A search of films with (11-20) faces for a specified ionisation energy

Which of 10 films with (11-20) faces has an ionisation energy of 4.8 eV, within 0.1 eV? We calculated the ionisation energy with PBE in GPAW, one candidate at a time. For each candidate, the band gap is already available from earlier calculations and is given in the table below.

```
candidate          crystal structure                   film  band gap (eV)
Rb4AuIrC4(11-20)               P-3m1                 11.0 Å            0.5
MgZnCdO3(11-20)                 P3m1                  5.0 Å            1.4
Ga2InSb2As(11-20)               P3m1                  8.8 Å            0.8
InAlN2(11-20)                   P3m1                  5.0 Å            0.7
LaYO3(11-20)                    P3m1                  5.7 Å            2.4
Na2TaNbO6(11-20)                 R-3                 11.1 Å            2.8
Mg2ZnCdO4(11-20)                P3m1                  5.0 Å            1.8
GeSn3(11-20)                    P3m1        9.1 Å, H-capped            0.6
CuAgBr2(11-20)                   R3m                  6.3 Å            1.7
Mg2Sn2As3P(11-20)                  –  9 Å, P at the surface            0.6
```

Earlier results for films with (11-20) faces show that those with a larger band gap mostly have a higher ionisation energy. This trend was used to guide the choice among the candidates.

The search started with CuAgBr2(11-20), whose ionisation energy comes out as 5.6 eV. To lower the result, we selected a crystal with a smaller band gap: MgZnCdO3(11-20), at 1.4 eV. Its calculation yields 5.5 eV. Since the result is too high, Ga2InSb2As(11-20), whose band gap is smaller at 0.8 eV, was calculated next, giving 4.7 eV. As this value matches the target within the tolerance, the search ends with this crystal, after three runs in total.